The question is which of 16 films that contain beryllium has an electron affinity of 2.59 eV, within 0.10 eV. I answer it by calculating the candidates one after another with r2SCAN in VASP. Here are the known values of the band gap for the candidates, taken from earlier calculations.

```
candidate,crystal structure,film,band gap (eV)
BeS(10-10),wurtzite,8.9 Å,4.062
NaBeAs(11-20),P6_3/mmc,9.6 Å,1.947
CaBe2As2(11-20),P-3m1,7.7 Å,1.707
MgBeHgS3(11-20),P3m1,5.8 Å,2.470
Na2Be2O3(001),P2_1/c,7.4 Å,3.598
BeO(001),P4_2/mnm,5.4 Å,6.089
Zn2BeSeS2(11-20),P3m1,5.6 Å,2.654
ZnBeHgTe3(010),Cm,4.3 Å,2.154
BeCdHgSe3(11-20),P3m1,4.1 Å,2.356
BeF2(0001),P3_121,7.0 Å,8.050
BeAg2SnSe4(100),I-4,5.9 Å,0.197
ZnBeCdSe3(11-20),P3m1,5.9 Å,2.473
BeSe(110),zinc blende,7.3 Å,3.150
Zn2BeS3(11-20),P3m1,7.3 Å,3.559
BeCdSn2P4(100),I-4,14.2 Å,0.175
MgBe2As2(11-20),P-3m1,11.3 Å,1.158
```

Earlier results for films that contain beryllium show that those with a larger band gap mostly have a smaller electron affinity, and I used this to guide my choice. First I calculated Zn2BeSeS2(11-20), and the electron affinity is 3.58 eV. Above target, so the next candidate is BeS(10-10), with a larger band gap of 4.062 eV. It gives 2.60 eV. This crystal is the one that matches the target of 2.59 eV, so the search is complete.